The minimum direct gap across crystals of space group F-43m and the search for a target value

The task is to find, among 10 crystals of space group F-43m, a crystal whose minimum direct gap is 4.345 eV within 0.100 eV. The calculations use LDA in VASP 6.6.1. They are done one candidate at a time. The geometries come from an earlier relaxation with PBE.

The mean atomic mass is available for all candidates:

| candidate | mean atomic mass (u) |
|---|---|
| BaCaYSbO6 | 48.41 |
| BaCaYNbO6 | 45.52 |
| HfSiO4 | 45.10 |
| Ga8AsP7 | 53.10 |
| TlClO4 | 50.64 |
| LiGaIr4O8 | 69.54 |
| BaCaYBiO6 | 57.13 |
| LiAlIr4O8 | 66.49 |
| LiScIr4O8 | 67.77 |
| CsKSnCl6 | 55.94 |

We know something from earlier results. In crystals of space group F-43m, the minimum direct gap is mostly smaller when the mean atomic mass is higher. The search uses this.

We calculate LiScIr4O8 first. Its minimum direct gap is 1.194 eV. Below the target, so we move to a lower mean atomic mass. TlClO4 (50.64 u) yields 4.328 eV. This is the crystal we were looking for. Its result matches the target, 4.345 eV.